The task was to determine at which biaxial strain in the (100) plane ZrTi3O8 (Cm) has a band gap of 3.239 eV to within 0.005 eV. I answered it with r2SCAN+D3(BJ)-ATM runs in the unnamed plane-wave code. My runs are restricted to a fixed set of settings, namely 0, +0.8, +1.6 and +2.4 %.

At +2.4 %, the first result was 3.163 eV.

Because the first result was too low at the extreme setting, only one side of the range is left to search. I took +1.6 % next and obtained 3.206 eV.

From a straight line through the last two runs I expected the target near +0.99 %. The run at +0.8 %, the nearest setting, gave 3.242 eV.

The result lies within the tolerance of the target, so no further runs are needed.